Searching crystals of space group C2/m for a given electronic permittivity

The question is which of 12 crystals of space group C2/m has an electronic permittivity of 3.71, within 0.20. The electronic permittivity is calculated for one candidate at a time with PBEsol in Quantum ESPRESSO 7.5. For each candidate we already have the minimum direct gap from earlier calculations:

\begin{tabular}{lr}
\hline
candidate & minimum direct gap (eV) \\
\hline
Zn3CdF8 & 3.04 \\
Cd2As2O7 & 1.98 \\
YScAl2N4 & 1.60 \\
KTlO & 1.73 \\
Mg3CdF8 & 5.17 \\
Na2CO3 & 3.98 \\
Si3SnO8 & 3.32 \\
Be3CdF8 & 5.20 \\
LiGaSiO4 & 3.56 \\
Sr2SiCN4 & 1.67 \\
V2ZnO6 & 2.24 \\
Y2ScInN4 & 1.37 \\
\hline
\end{tabular}

Earlier results for crystals of space group C2/m suggest that a larger minimum direct gap usually goes with a lower electronic permittivity, and we use that to guide the choice.

The first candidate, Y2ScInN4, gives 9.49. This is too high. Going to a larger minimum direct gap leads to Be3CdF8, at 5.20 eV, which gives 2.49. Too low, so the next choice is Na2CO3, whose minimum direct gap is smaller at 3.98 eV. The result is 2.38. Against the trend, Na2CO3 ends up further from the target. That means the minimum direct gap does not account for everything. Since the result is too low, I moved to a crystal with a smaller minimum direct gap, namely Si3SnO8 (3.32 eV), which gives 3.77. That is within tolerance, so this crystal is the answer to the search.